# Setting the lattice parameter a of Co4Ni5Cu3 (Pmm2) through the pressure

The task is set for Co4Ni5Cu3 (Pmm2). At which pressure does its lattice parameter a come to 3.409 Å, within 0.005 Å? Calculations with r2SCAN in VASP 6.6.1 are used to answer this. Calculations can be carried out at 0, 5, 10, 15 and 20 GPa, and at no other settings.

A first run at 0 GPa gives 3.442 Å.

The present value is too high. The side to search is set by a known relation: pressure usually shortens the lattice parameters. Accordingly 5 GPa is used. It yields 3.412 Å.

This lies within the tolerance of the target. The search is finished after two runs.